Selecting a crystal by band gap among crystals that contain potassium

The aim is to find, among 8 crystals that contain potassium, one with a band gap of 2.337 eV, within 0.100 eV. Candidates are calculated one at a time with r2SCAN in Quantum ESPRESSO. Relaxation of the structures had been done with PBEsol in advance.

The table lists the mean atomic mass of each candidate, which is already known.

| candidate | mean atomic mass (u) |
|---|---|
| KLiNb2O6 (R3) | 33 |
| KMgF3 (cubic perovskite) | 24 |
| K2PtBr6 (P4/mnc) | 84 |
| RbKO (P4/nmm) | 47 |
| K2CaC2O6 (R-3m) | 22 |
| K3TaNb2O9 (Cm) | 42 |
| KClO3 (R3m) | 25 |
| K3AgBr4 (Pm-3m) | 68 |

Guiding the choice here is a trend from earlier results for crystals that contain potassium, in which a higher mean atomic mass mostly comes with a smaller band gap.

K2CaC2O6 is the first candidate. Its band gap is 5.090 eV. RbKO follows, as its mean atomic mass of 47 u is higher and the last result was too high. The result is 1.994 eV. From a linear estimate through the last two results, the target lies near a mean atomic mass of 44 u. The closest remaining candidate is K3TaNb2O9, at 42 u, giving 2.376 eV. That value lies within the tolerance, and the search among crystals ends here after three runs.